The aim here is to find the biaxial strain in the (0001) plane at which WMoSe4 (P-6m2) has a volume per atom of 18.873 Å³, within 0.080 Å³. The volume per atom was calculated with GFN1-xTB in tblite. Runs could be performed only at -1.5, 0, +1.5 and +3 %.

The search begins at +1.5 %, with a result of 19.855 Å³. Our value is too high. We know that stretching a crystal usually gives it more volume, so the next setting to try is 0 %, and it yields 19.349 Å³. A straight line through the last two runs reaches the target at about -1.4 %. The nearest available setting is -1.5 %, which gives 18.846 Å³. That result lies within the tolerance, so the search stops after three runs.